Finding a crystal with a chosen net spin moment per atom among crystals of the NiAs type

The question in this section is which of 12 crystals of the NiAs type has a net spin moment per atom of 1.821 μB, to within 0.100 μB. The net spin moment per atom was calculated one candidate at a time with r2SCAN in VASP. The geometries come from an earlier relaxation with PBEsol. The following table shows the density of states near the Fermi level of each candidate, which was obtained in earlier calculations.

```
candidate  DOS within 0.2 eV of the Fermi level (states/eV per atom)
MnAs                                                           0.460
GdAs                                                           0.094
CoCu                                                           0.532
MnSi                                                           0.581
CrAs                                                           0.489
GdN                                                            0.026
CrSe                                                           0.460
CrSb                                                           0.398
CrTe                                                           0.412
MnBi                                                           0.389
MnN                                                            0.516
MnP                                                            0.536
```

Earlier results for crystals of the NiAs type show that those with a higher density of states near the Fermi level mostly have a smaller net spin moment per atom, and this was used to guide the choice of candidates.

The search started with MnN, giving a net spin moment per atom of 1.324 μB. The value is below the target, so the next candidate has a lower density of states near the Fermi level. This is CrTe (0.412 states/eV per atom), which gives 1.950 μB. The value is above the target, so the next candidate has a higher density of states near the Fermi level. This is CrSe (0.460 states/eV per atom), which gives 1.912 μB. The result is within the tolerance of the target, which means this is the crystal being looked for. The search took three runs.